Target: a lattice parameter b of 9.1332 Å (within 0.0400 Å) for YAl3N4 (Cmmm). The share of Al replaced by In is varied and each setting is calculated with PBE in VASP 6.6.1. The entries for this crystal cover 0, 33.3, 66.7 and 100 % and no other settings.

The first run, at 0 %, gives 8.5713 Å. A value below the target at the end of the range leaves only one direction open. The run with 33.3 % comes next and gives 8.9893 Å. Continuing in the same direction, the run at 100 % gives 9.4607 Å. Drawing a straight line through the last two runs puts the target near 54 %. The closest available setting is 66.7 %, which gives 9.1183 Å. This value is close enough to 9.1332 Å, so no further runs are needed. Total: four runs.